We want the biaxial strain in the (001) plane at which Bi2SeO2 (I4/mmm) has a band gap of 1.847 eV, to within 0.020 eV. The runs use GLLB-SC in GPAW. Structure relaxation was done separately, with PBEsol. The available settings are -1.6, -0.8, 0, +0.8 and +1.6 %. There are no runs at any other setting.

At 0 %, the result is 1.707 eV. +1.6 % next, since the result is too low and a single run shows no direction. It gives 1.448 eV. A linear estimate from the last two runs gives about −0.86 %. The closest available setting is −0.8 %, and it gives 1.838 eV. Inside the tolerance. The search finishes after three runs.